Thickness of a film with (001) faces as a handle on the minimum direct gap of SiO2 (rutile)

The question here is which thickness of a film with (001) faces brings the minimum direct gap of SiO2 (rutile) to 2.408 eV, with a tolerance of 0.005 eV. The runs were done with PBE+D3(BJ) in VASP 6.6.1. Before these calculations, all structures had been relaxed with PBE. The set of possible settings is limited to 4, 8.1, 12.1 and 16.2 Å.

We start at 4 Å and obtain 2.183 eV. Since the first run already used a setting at the edge of the range and gave too low a value, only one direction is left. The run with 8.1 Å gives 2.405 eV. That is close enough to the target of 2.408 eV, and the search stops.